### A search among crystals of space group C2/m for a crystal with a given Debye temperature

Which of 11 crystals of space group C2/m has a Debye temperature of 643.49 K, within 10.00 K? We calculate the Debye temperature one candidate at a time with PET-OMat-S in UPET. The mean nearest-neighbour distance of each candidate is known from earlier calculations and is listed in the following table.

| candidate | mean nearest-neighbour distance (Å) |
|---|---|
| Y3Al4N7 | 2.072 |
| ZnCuS2 | 2.335 |
| TiTaAl6 | 2.711 |
| Co2PtIr | 2.592 |
| TaNbW2 | 2.780 |
| SiGe | 2.396 |
| Ru3OsP8 | 2.291 |
| Pt6SiGe3 | 2.578 |
| AlIn4N5 | 2.226 |
| KScGa8 | 2.691 |
| ZrWSn2Se4S4 | 2.553 |

Previous results for crystals of space group C2/m suggest that their Debye temperature mostly falls as the mean nearest-neighbour distance rises, being lower where the mean nearest-neighbour distance is larger. This relation guided which candidates were tried.

The search starts with Ru3OsP8, for which the Debye temperature is 589.44 K.

The result is below the target, so AlIn4N5, with a smaller mean nearest-neighbour distance of 2.226 Å, is calculated next and gives 508.82 K.

The result for AlIn4N5 runs against the rule of thumb and away from the target, indicating that the mean nearest-neighbour distance does not fully determine it. The search proceeds. Since the result lies below the target, we turn to a crystal with a smaller mean nearest-neighbour distance, namely Y3Al4N7 (2.072 Å), which yields 648.04 K.

This is the crystal that was sought, and the search ends here.